The task is to find the pressure at which TaO2 (P4_2/mnm) has a lattice parameter a of 4.9372 Å, within 0.0020 Å. The calculations use MACE-MPA-0 in MACE. Results can be obtained at 0, 3, 6 and 9 GPa only.

The search starts at 0 GPa. The result is 4.9702 Å. So far the value is too high. It is known that pressure usually shortens the lattice parameters. This points to 3 GPa as the next setting. The result is 4.9525 Å.

A straight line through the last two runs reaches the target near 5.6 GPa. The nearest available setting is 6 GPa, which gives 4.9360 Å. The result is close enough to the target. No further runs are needed.